Let's find the share of Ir replaced by Rh at which the lattice parameter a of Ir (fcc) hits 3.8181 Å, within 0.0010 Å. We use GPAW 26.7.0 with PBEsol for each run. The settings we can run are 0, 25, 50 and 75 %, and those are the only ones available to us.

A first run at 75 % gives 3.8000 Å. Since the first run sat at one end of the range and its value was already too low, there is only one direction left to go. So we move to 25 %, which gives 3.8184 Å. Close enough, so no further runs are needed. Between the runs, we can interpolate: exactly 3.8181 Å would come at about 25.8 %.